### Finding the crystal among crystals that contain gallium with the wanted mean nearest-neighbour distance

The aim here is to find, among 16 crystals that contain gallium, one with a mean nearest-neighbour distance of 2.9578 Å to within 0.0200 Å. Each candidate gets its own PBEsol calculation in GPAW 26.7.0, one after the other. Here is the mean atomic mass of each candidate, which we already know:

| candidate | structure | mean atomic mass (u) |
|---|---|---|
| AlGa5As6 | P3m1 | 69 |
| GaAs | R-3m | 72 |
| Al3Ga5Te2Se2S4 | P1 | 61 |
| LaGaTe2H2 | Pmm2 | 78 |
| SrGa3Pd | Cmcm | 81 |
| SrGaIn | Pnma | 91 |
| Ga3AlN4 | Pm | 37 |
| Al2GaIn4As7 | C2 | 79 |
| LiGaSeS | Cm | 47 |
| LiGaSe2 | Ibam | 59 |
| Ga2Se3 | R-3c | 75 |
| Ga2Cu2Te3S | Pc | 85 |
| Al2Ga3InAs6 | Cm | 69 |
| Zr3Ga2 | P4/mbm | 83 |
| Ga5GePb2 | P3m1 | 104 |
| Ga4SbAs2P | P-42m | 73 |

We lean on earlier results for crystals that contain gallium, in which a higher mean atomic mass mostly goes together with a larger mean nearest-neighbour distance.

Starting with SrGa3Pd, we get a mean nearest-neighbour distance of 2.6443 Å. That is too low, so we moved to a crystal with a higher mean atomic mass: SrGaIn, at 91 u. It gives 2.9568 Å. With that, we have found the crystal we wanted, and no further candidates need checking.